# Which of the crystals of space group P3m1 has the wanted minimum optical phonon frequency

Target: a minimum optical phonon frequency of 38.77 cm⁻¹, within 5.00 cm⁻¹. Candidates: 9 crystals of space group P3m1. Each is calculated in turn with LDA in VASP 6.6.1. The mean atomic mass of each candidate is already known:

```
candidate	mean atomic mass (u)
HfMoCN	75.11
SiPbC2	64.83
Zn3TeS2	64.64
Mg3ZnO4	25.29
GaAlN2	31.18
Zn3Te2Se	88.39
TiAsCl	52.75
Cd2SeS	83.96
YGaN2	46.66
```

For crystals of space group P3m1, earlier results link a higher mean atomic mass to a lower minimum optical phonon frequency in most cases, which helps pick the next candidate.

The search starts with SiPbC2, which gives 139.01 cm⁻¹. Since the value is too high, Zn3Te2Se is tried next for its higher mean atomic mass of 88.39 u. It gives 35.34 cm⁻¹. This is the crystal that was looked for, so the search ends.